Exercise: at which share of Cr replaced by W does the lattice parameter a of Cr (bcc) reach 2.921 Å, within 0.020 Å? We answer this with calculations using PET-OMAD-S in UPET. A calculation is possible at 0, 25, 50, 75 and 100 %, but at no other setting.

Start with 0 %. The calculation returns 2.811 Å. The first run used a setting at one end of the range, and its value is too low. Only settings on one side remain. The next run uses 50 %. It gives 2.996 Å. A straight line through the last two runs reaches the target at about 30 %. The nearest setting available is 25 %. It gives 2.914 Å. This is within the tolerance, so the search ends.